**Finding the share of Cd replaced by Zn that gives MgCd2Se3 (P3m1) the wanted density**

For MgCd2Se3 (P3m1), I'm looking for the share of Cd replaced by Zn that gives a density of 4.55 g/cm³ ± 0.01 g/cm³, using r2SCAN in VASP 6.6.1. The runs are limited to the following settings: 0, 33.3, 66.7, 83.3 and 100 %.

Starting at 0 % gives 4.81 g/cm³.

The value from the first run is too high, and that run used the end setting of the range. So the only settings worth trying are on the opposite side. With 66.7 % the result is 4.66 g/cm³.

Still short of the target in the right direction, so I continued to 83.3 % and got 4.61 g/cm³.

Good direction, too small a step. At 100 % the result is 4.55 g/cm³.

Close enough to the target of 4.55 g/cm³. Done after four runs.